At what share of In replaced by Al does the lattice parameter c of InAs (wurtzite) come to 7.056 Å, within a tolerance of 0.020 Å? Calculations with PBEsol in VASP 6.6.1 are used to find out. Calculations for this entry are available only at 0, 33.3, 66.7, 83.3 and 100 %.

The search begins at 100 %, where the result is 6.587 Å.
The opening run sat at the end of the available range and fell short of the target. Only one direction is left to try, so 83.3 % follows, with a result of 6.663 Å.
That moved toward the target without reaching it. Going further, to 33.3 %, gives 6.892 Å.
The direction is right but the distance too short. At 0 %, further along, the value comes out at 7.064 Å.
The value is close enough to the target of 7.056 Å, which ends the search after four runs.

The following table gathers all of these runs in the order in which they were carried out.

| share replaced (%) | c (Å) |
|---|---|
| 100 | 6.587 |
| 83.3 | 6.663 |
| 33.3 | 6.892 |
| 0 | 7.064 |